Identification of a crystal with a prescribed band gap among crystals that contain gallium

Among 10 crystals that contain gallium, a crystal with a band gap of 7.962 eV within 0.200 eV is sought. The candidates are calculated one after another with r2SCAN0 in VASP. Prior to these calculations, the structures were relaxed with r2SCAN.

Known values of the mean atomic mass for the candidates are collected in the following table.

| candidate | structure | mean atomic mass (u) |
|---|---|---|
| GaIn5As2P4 | P1 | 76.46 |
| GaN | wurtzite | 41.87 |
| AlGaInAs3 | P3m1 | 72.72 |
| AlGa2As3 | I-4m2 | 65.20 |
| GaIn4Sb5 | I-4 | 113.78 |
| Ga3AsP2 | Cc | 57.67 |
| Al3Ga5C6 | Pm | 35.83 |
| AlGaInSb3 | P3m1 | 96.13 |
| CsGaS2 | C2/c | 66.69 |
| Al3GaO6 | R-3 | 24.67 |

Earlier results indicate that, within crystals that contain gallium, the band gap mostly falls as the mean atomic mass rises: those with a higher mean atomic mass have a smaller band gap. The search was directed on this basis. The search is begun with AlGa2As3, giving 2.557 eV. This result is too low, so a crystal with a lower mean atomic mass is taken next: Al3GaO6, with a mean atomic mass of 24.67 u. It gives 8.094 eV. At 8.094 eV, Al3GaO6 lies within the tolerance, and two runs were required to find it.